**Screening crystals of four elements for a specified shear modulus**

The task is to find, among 9 crystals of four elements, a crystal with a shear modulus of 58 GPa within 2 GPa. We use SevenNet-l3i5 in SevenNet and treat the candidates one by one. The table below lists the formation energy for every candidate, taken from earlier calculations.

```
candidate    structure  formation energy (eV/atom)
NiPd2RuSi4          Pm                     -0.5446
Co2NiSn2S2        C2/m                     -0.3764
Ta2VWP4           P3m1                     -0.8186
CaZn4CdO6           Cm                     -1.5589
ScZnAlO4          Imma                     -2.7211
Al6NiRh2Ru3       Immm                     -0.8668
Zr10AlIn6Sn      P-31m                     -0.3520
Sc2AlInO6           R3                     -2.8519
GaInBiP             Cm                     -0.0926
```

The choice of the next candidate follows a trend seen in earlier results for crystals of four elements: a higher formation energy mostly comes with a lower shear modulus.

The first candidate is Sc2AlInO6, and its shear modulus comes out as 80 GPa. The value lies above the target. We therefore choose CaZn4CdO6, with a higher formation energy of -1.5589 eV/atom, and obtain 27 GPa. A straight line through the last two results puts the target at a formation energy of about -2.3152 eV/atom. Among the remaining candidates, ScZnAlO4 comes nearest (-2.7211 eV/atom), and it gives 79 GPa. After three runs, the search ends without a match. The results so far, together with the rule that guides the search, place the wanted crystal at a formation energy between -2.7211 eV/atom and -1.5589 eV/atom, but none of the untried candidates falls in that range. The closest result belongs to ScZnAlO4, at 79 GPa.